### Finding the biaxial strain in the (0001) plane that gives CsGeCl3 (R3m) a chosen density

We want the density of CsGeCl3 (R3m) to come to 3.12 g/cm³, give or take 0.01 g/cm³, by changing the biaxial strain in the (0001) plane. Each run is a calculation with PBE in VASP. Only the following settings are available for runs: -1.5, -0.75, 0, +0.75 and +1.5 %.

At 0 %, the starting point, the result is 3.08 g/cm³.

At this stage the value is too low. Physics helps with the next step: stretching a crystal usually lowers its density. We therefore choose -0.75 %, which gives 3.10 g/cm³.

From a straight line through the last two points we estimate -1.50 %. The closest setting available is -1.5 %, giving 3.12 g/cm³.

With 3.12 g/cm³ at -1.5 %, the target is met. In total we needed three runs.